We want to find the thickness of a film with (11-20) faces at which CdS (NiAs type) has an electron affinity of 4.36 eV, allowing a tolerance of 0.04 eV. The calculations use HSEsol in VASP 6.6.1. The crystal structures used here had been relaxed beforehand with PBE. Only the settings 3.8, 7.6, 11.5 and 15.3 Å were available for the runs.

We begin at 11.5 Å, which yields 4.57 eV. That result is too high. To see which direction lowers it, a second run is made at 7.6 Å, giving 4.38 eV. The search is therefore complete after two runs.